At what biaxial strain in the (10-10) plane does the density of Mn4HgPb (P-6m2) equal 10.51 g/cm³ to within 0.03 g/cm³? This is determined by PBEsol calculations in VASP. Only the settings -2.4, -1.2, 0, +1.2 and +2.4 % can be computed.

The first run, at 0 %, gives 10.66 g/cm³. The setting +1.2 % is chosen next, since the value so far is too high and stretching a crystal usually lowers its density. The calculation at +1.2 % gives 10.50 g/cm³. The result lies within the tolerance, so the search ends here.